Selecting from crystals of space group P2/m that contain sulfur by net spin moment per atom

The task is to find, among 10 crystals of space group P2/m that contain sulfur, a crystal whose net spin moment per atom is 0.15 μB to within 0.01 μB. Candidates are computed one by one with PBEsol in VASP. We already have the mean nearest-neighbour distance for each candidate from previous calculations:

```
candidate,mean nearest-neighbour distance (Å)
LiScVS4,2.423
Li2TiNiS4,2.369
TaFeS2O2,2.107
HfCrAgS4,2.456
ZrCrAgS4,2.457
MnReS4,2.248
CrAgSnS4,2.465
TiCrAgS4,2.412
Ti2NbVS8,2.363
HfTi2VS8,2.380
```

The choice is guided by what earlier results show for crystals of space group P2/m that contain sulfur, namely that a larger mean nearest-neighbour distance mostly comes with a larger net spin moment per atom. Our first choice is HfCrAgS4. Its net spin moment per atom is 0.43 μB. That is too high, so next we take a crystal with a smaller mean nearest-neighbour distance: MnReS4, whose mean nearest-neighbour distance is 2.248 Å. It gives 0.14 μB. The search is therefore over: this crystal meets the requirement.